Among 13 crystals that contain vanadium, a crystal with a formation energy of −0.551 eV/atom is sought, with a tolerance of 0.040 eV/atom. Each candidate is calculated in turn, using SevenNet-0 in SevenNet 0.13.0. For each candidate, the mean nearest-neighbour distance is available from earlier calculations. The table that follows gives these values.

\begin{tabular}{lrr}
\hline
candidate & structure & mean nearest-neighbour distance (Å) \\
\hline
VMnFe4 & P6\_3mc & 2.4028 \\
ZrTaVN3 & P-6 & 2.1373 \\
V4AsC2Cl & P-6m2 & 2.2092 \\
Zr3VC4 & Pm-3m & 2.3113 \\
TaVPC & P-6m2 & 2.2806 \\
ZrVGe4 & F222 & 2.6981 \\
VFe & CsCl type & 2.4987 \\
V3CdN & Pm-3m & 2.1591 \\
Ta2NbVN4 & Amm2 & 2.1772 \\
V2Co & antifluorite & 2.4002 \\
CsVCuN2 & P-4m2 & 2.1847 \\
Nb2VCN2 & P-3m1 & 2.1418 \\
NbVAsP & Imm2 & 2.5019 \\
\hline
\end{tabular}

For crystals that contain vanadium, earlier results link mean nearest-neighbour distance and formation energy. Those with a larger mean nearest-neighbour distance mostly have a higher formation energy. This relation guides the choice.

The search starts with ZrTaVN3, which gives −1.014 eV/atom. A result that is too low calls for a larger mean nearest-neighbour distance. The candidate Zr3VC4 has 2.3113 Å. It yields −0.565 eV/atom. The target was −0.551 eV/atom, and this result lies within the tolerance. This crystal is therefore the one that was sought.